## How the pressure can bring Al4Ni3Pt (R3) to a wanted lattice parameter a

To find out at which pressure the lattice parameter a of Al4Ni3Pt (R3) equals 6.61 Å to within 0.01 Å, a series of CHGNet 0.3.0 calculations was run in the chgnet package. Only the settings 0, 1.5, 3 and 6 GPa were available for the runs.

The search begins at 0 GPa, where the result is 6.64 Å.

Physics gives a clear hint here: pressure usually shortens the lattice parameters. With the value too high, the next setting to try was 3 GPa, and it produced 6.59 Å.

A linear estimate from the last two runs puts the target near 1.8 GPa, so I chose the nearest available setting, 1.5 GPa, where the result is 6.61 Å.

That is within the tolerance, so this run concluded the search.